The goal is a crystal with a volume per atom of 11.882 Å³, within 0.600 Å³. The candidates are 10 crystals that contain bismuth. We compute them one after another with r2SCAN in GPAW.

The mean atomic mass is already known for every candidate, as listed below.

| candidate | mean atomic mass (u) |
|---|---|
| NaBiPI (R3m) | 97.5 |
| Nb2Cd3Bi4 (P-43m) | 151.0 |
| CuBiO2 (P2_1/m) | 76.1 |
| SnBi (rock salt) | 163.8 |
| NaLi2Bi (Heusler) | 61.5 |
| TlPd6BBi (P-6) | 118.1 |
| Li6BiSb (Pmmn) | 46.5 |
| NaTi2BiO6 (R3) | 42.4 |
| BaPd2BiAs (P4mm) | 126.8 |
| Cs3Bi (P6_3/mmc) | 151.9 |

Previous results on crystals that contain bismuth indicate that the volume per atom is mostly larger where the mean atomic mass is higher. The search relies on this trend.

Our first candidate, Li6BiSb, yields 18.311 Å³.

Since the value is above the target, we try NaTi2BiO6, with a lower mean atomic mass of 42.4 u. This gives 11.807 Å³.

This crystal is therefore the one sought, and the search ends.